## Finding a crystal with a chosen maximum zone-centre phonon frequency without LO shift among crystals that contain tungsten

The question here is which of 13 crystals that contain tungsten has a maximum zone-centre phonon frequency without LO shift of 485.80 cm⁻¹, within 20.00 cm⁻¹. The maximum zone-centre phonon frequency without LO shift is calculated one candidate at a time with PBEsol in the unnamed code. Previous calculations have established the volume per atom of each candidate. These values are collected here.

```
candidate    structure  volume per atom (Å³)
WMoC              P3m1                 12.30
Co2W       cubic Laves                 11.62
Ti2InW          P4/mmm                 17.00
TiRu2W          P4/mmm                 14.31
AlRu3W2         P4/mmm                 14.10
Nb2WCN2           P3m1                 10.57
Al5RuW2         P4/mmm                 14.70
TaWN2             Pmm2                 10.33
HfNbW2N4          P3m1                 10.44
MnW          CsCl type                 13.09
Ta2WN3             P-6                 11.03
W3P2C              R32                 12.97
Nb4W5            P-3m1                 16.39
```

In earlier results for crystals that contain tungsten, crystals with a larger volume per atom were mostly found to have a lower maximum zone-centre phonon frequency without LO shift. This is taken into account when selecting the next candidate. Starting with Nb2WCN2, we obtain a maximum zone-centre phonon frequency without LO shift of 710.90 cm⁻¹. Since the value is too high, the next candidate is W3P2C, with a larger volume per atom of 12.97 Å³. Its result is 495.05 cm⁻¹. The result for W3P2C, 495.05 cm⁻¹, meets the target, so the search ends here.